## Matching a required strain normal to the plane of PbTiO3 (I4/m) through the biaxial strain in the (001) plane

I wanted to know at which biaxial strain in the (001) plane the strain normal to the plane of PbTiO3 (I4/m) would come to -0.54 %, within 0.10 %. This was worked out with PET-OMat-S calculations in UPET 0.3.1. Calculations could be done only for the settings -3, -1.5, +1.5 and +3 %, and no values between or beyond these were available.

I started at -1.5 %, which gave 0.76 %.

At this point the value was too high. From physics, a crystal that is stretched in a plane usually gets thinner across it. Following this, +3 % was run next and gave -1.23 %.

A linear estimate from the last two runs put the target at about +1.4 %. The closest setting available was +1.5 %, and the run there gave -0.61 %.

Since this lay within the tolerance, no further runs were needed, and three runs had been made in total.